At which biaxial strain in the (001) plane does the in-plane stress of HfNbGe4 (F222) reach -3.57 GPa, within 0.70 GPa? Calculations with PBE in CP2K 2026.2 can answer this. Runs were possible at a fixed set of settings only. These were -3, -1.5, +1.5 and +3 %.

The search begins at +1.5 %, with a result of 3.01 GPa. It is known that more stretching needs more tensile stress. With the value too high, the search turns to -3 %. The result there is -7.81 GPa. A straight line through the last two runs hits the target at about -1.2 %. The nearest available setting is -1.5 %. It gives -3.47 GPa. That is within the tolerance, and the search ends.